We seek, among 14 films with (110) faces that contain selenium, a crystal with an electron affinity of 3.45 eV to within 0.06 eV. Each candidate is calculated in turn with HSE06@PBE, using GPAW. Before these calculations were made, the structures had been relaxed with a different method, r2SCAN. The band gap of each candidate is already known from earlier calculations and is listed in the following table.

| candidate | crystal structure | film | band gap (eV) |
|---|---|---|---|
| MgPb2Te2Se(110) | I4mm | 9.4 Å | 1.2 |
| Pb7SeS6(110) | C2/m | 8.3 Å | 1.8 |
| CsYHgSe3(110) | Cmcm | 8.1 Å | 3.1 |
| Pb2SeS(110) | P4/mmm | 12.0 Å | 1.7 |
| Cd2TeSe(110) | Pmn2_1 | 8.0 Å | 1.7 |
| Pb2TeSe(110) | P4mm | 12.7 Å | 1.2 |
| Sr2SeS(110) | P4/mmm | 9.3 Å | 3.5 |
| PbSe(110) | rock salt | 8.6 Å | 1.7 |
| GeSnSe2(110) | Cmc2_1 | 12.5 Å | 1.6 |
| CdSe(110) | zinc blende | 8.7 Å | 2.1 |
| ZnSe(110) | zinc blende | 10.0 Å | 2.8 |
| Cd3TeSe2(110) | Cmc2_1 | 4.3 Å | 2.9 |
| LiGaSe2(110) | I-42d | 8.3 Å | 3.4 |
| MgSe(110) | zinc blende | 4.2 Å | 4.0 |

Earlier results for films with (110) faces that contain selenium show that those with a larger band gap mostly have a smaller electron affinity. This guides the choice among the candidates.

We begin with MgSe(110), for which the calculation gives 3.02 eV. As the last result is too low, we move to LiGaSe2(110), whose band gap is smaller at 3.4 eV, and obtain 3.32 eV. A straight line through the last two results puts the target at a band gap of about 3.1 eV. Of the candidates left, CsYHgSe3(110) comes nearest, with 3.1 eV, and it gives 2.70 eV. That CsYHgSe3(110) moves the result away from the target runs against the rule of thumb and indicates that more than the band gap is involved. The search continues from here. Since the result falls short of the target, we turn to a smaller band gap and take CdSe(110), with 2.1 eV, which gives 4.18 eV. A linear estimate through the last two points gives a band gap of about 2.6 eV for the target. The remaining candidate closest to this is ZnSe(110), with 2.8 eV, and the calculation gives 3.58 eV. The last two results, read as a straight line, place the target at a band gap of about 3.0 eV. This points to Cd3TeSe2(110), the nearest of the remaining candidates at 2.9 eV, which gives 3.40 eV. This is the crystal that was sought, and the search ends here.